## Selection from crystals of space group I4/mmm that contain fluorine by elastic constant C11

Calculations with PET-MAD-S 1.6 in UPET were made, one candidate at a time, to find which of 9 crystals of space group I4/mmm that contain fluorine had an elastic constant C11 of 69 GPa within 3 GPa.

For each candidate the formation energy was known from earlier calculations, as listed in the following table.

| candidate | formation energy (eV/atom) |
|---|---|
| SrCa2F6 | -4.2584 |
| Cd2PbF6 | -2.5204 |
| K2AgF4 | -2.2999 |
| Ca3Br4F2 | -2.8266 |
| Li3ScCl4F2 | -2.5834 |
| Na2MgF4 | -3.3183 |
| K2MgF4 | -3.4264 |
| Rb2MgF4 | -3.3936 |
| ZnCd2Br4F2 | -1.4234 |

For crystals of space group I4/mmm that contain fluorine, a higher formation energy had mostly gone with a lower elastic constant C11 in earlier results, and this was used to decide which candidate to try.

The calculation for Cd2PbF6, taken first, gave 125 GPa. The result was too high. Next came ZnCd2Br4F2, with a higher formation energy of -1.4234 eV/atom, which gave 47 GPa. Being too low, the result pointed to a lower formation energy. K2AgF4 (-2.2999 eV/atom) was calculated next and gave 71 GPa. The crystal sought had been found, after three runs.